With PBE in GPAW 26.7.0, 13 crystals that contain strontium are calculated one at a time until a formation energy within 0.1000 eV/atom of -1.9334 eV/atom is found. The candidates and their volume per atom, as obtained in earlier calculations, are set out below.

```
candidate           volume per atom (Å³)
Sr2TaInO6 (Fm-3m)                  14.05
BaSrHfSnO6 (I-4)                   14.31
SrZrSi2Ge2 (Imm2)                  21.57
SrCaTi2O6 (I4mm)                   12.29
SrCaMn2Bi4 (P4mm)                  28.83
Sr2TaVO6 (P4/mmm)                  12.82
Cs2SrPbF6 (Fm-3m)                  23.03
Sr7Ca (Fm-3m)                      53.06
SrCaCr2Bi4 (P4mm)                  29.45
SrAu2 (P6/mmm)                     26.36
K5Sr2Sb3 (I4/mmm)                  42.47
Sr2SnPbO6 (P4/mmm)                 14.70
Sr4S3O (Pm-3m)                     25.79
```

Earlier results for crystals that contain strontium show that those with a larger volume per atom mostly have a higher formation energy. This guides the choice of candidates. SrZrSi2Ge2 is calculated first, giving a formation energy of -0.2862 eV/atom. Since the value lies above the target, SrCaTi2O6 is chosen for its smaller volume per atom of 12.29 Å³. Its result is -3.0954 eV/atom. A straight line through the last two results puts the target at a volume per atom of about 16.13 Å³. Of the remaining candidates, Sr2SnPbO6 (14.70 Å³) comes nearest, and it gives -1.8672 eV/atom. This crystal is therefore the one sought, and no further candidates are examined.